Which of 15 crystals of space group Cmmm has a formation energy of -0.47 eV/atom, to within 0.10 eV/atom? To answer this, the formation energy is calculated with PBE in CP2K 2026.2 for one candidate at a time. The candidates, together with their mean nearest-neighbour distances from earlier calculations, are listed below.

| candidate | mean nearest-neighbour distance (Å) |
|---|---|
| TaCo2Mo | 2.654 |
| WMo | 2.746 |
| ZnGeO2 | 2.017 |
| ZrTi2NbN4 | 2.192 |
| HfGe2SnO8 | 1.965 |
| TaAsS4 | 2.453 |
| NbV | 2.676 |
| NbAg | 2.743 |
| GeSnTe4 | 2.879 |
| HfTiO4 | 2.001 |
| MoTe2Se9 | 2.558 |
| CaZnAl8Co2 | 2.503 |
| Ta2NbRuO8 | 2.010 |
| Nb3O8 | 1.963 |
| VW3 | 2.677 |

For crystals of space group Cmmm, earlier results suggest that a larger mean nearest-neighbour distance usually accompanies a higher formation energy, and the candidates are chosen with this in mind.

1. The first calculation, for HfGe2SnO8, gives a formation energy of -1.94 eV/atom.
2. Since the value falls short of the target, the next candidate should have a larger mean nearest-neighbour distance. The choice falls on TaAsS4 (2.453 Å), which gives -0.43 eV/atom.

The result matches the target of -0.47 eV/atom, so this crystal is the one sought.